## Which biaxial strain in the (100) plane brings the volume per atom of La4Y2O9 (C2/m) to its target value

We have been determining, by calculation with MACE-MPA-0+D3(BJ) in MACE 0.3.16, which biaxial strain in the (100) plane gives La4Y2O9 (C2/m) a volume per atom of 15.18 Å³ to within 0.01 Å³. The set of settings we were able to run comprises -2.25, -1.5, -0.75 and 0 % and nothing else.

We began at 0 % and obtained 15.28 Å³.
Since stretching a crystal usually gives it more volume, and the value found so far was too high, the search shifted to -0.75 %, where the result was 15.18 Å³.
Since this is within the tolerance, the search was complete.